### Selection of a crystal by band gap from crystals that contain aluminium

Among 10 crystals that contain aluminium, the search looks for a band gap of 1.39 eV, allowing 0.08 eV. Each candidate is calculated separately with PBEsol in VASP.

Known values of the formation energy, from previous calculations, for all candidates:

\begin{tabular}{lr}
\hline
candidate & formation energy (eV/atom) \\
\hline
Sc3AlGa4As8 (Pm) & -0.446 \\
Al4CdCuO8 (F-43m) & -2.433 \\
AlGaInN3 (Cmc2\_1) & -0.687 \\
Sc2AlIn2N5 (C2/m) & -0.961 \\
Al5Ag (P4/mmm) & -0.024 \\
AlGaSb3As (Imm2) & 0.099 \\
Al2Sb4As3N3 (P3m1) & 0.150 \\
SrAlGaGe2O8 (P3) & -2.304 \\
LaTiAlSnO6 (F-43m) & -2.876 \\
Ti3Al2Mo3C4 (P3m1) & -0.534 \\
\hline
\end{tabular}

The choice of the next candidate follows a trend from earlier results for crystals that contain aluminium: where the formation energy is higher, the band gap is mostly smaller.

For Sc3AlGa4As8, the first candidate, the band gap is 0.73 eV. Too low. A crystal with a lower formation energy is chosen, AlGaInN3 (-0.687 eV/atom), and gives 1.39 eV. This matches 1.39 eV within the tolerance. The search ends here.